Strain along [100] under uniaxial stress needed for a chosen volume per atom in Al2AsP (Cm)

At which strain along [100] under uniaxial stress does the volume per atom of Al2AsP (Cm) reach 21.739 Å³, within 0.009 Å³? We answer this with PBEsol calculations in Quantum ESPRESSO. Calculations exist for -0.5, 0, +0.5 and +1 % and for no other settings.

Starting at 0 % yields 21.618 Å³. Because stretching a crystal usually gives it more volume, a result that is too low calls for a move toward +1 %. That run gives 21.736 Å³. The result meets the tolerance. We stop here.